Finding the pressure that gives Al2CO (P-6m2) a chosen density

For Al2CO (P-6m2), the pressure is varied until the density reaches 3.34 g/cm³ within 0.01 g/cm³, with each run calculated by PBEsol in Quantum ESPRESSO. The choice is limited to 0, 3, 6 and 9 GPa, because runs were possible only at these settings.

Starting at 0 GPa gives a value of 3.24 g/cm³. Up to this point the value was too low. It is known that pressure raises the density, so the search moved to 6 GPa and obtained 3.34 g/cm³. The difference from the target is within the tolerance, and the search was complete after two runs.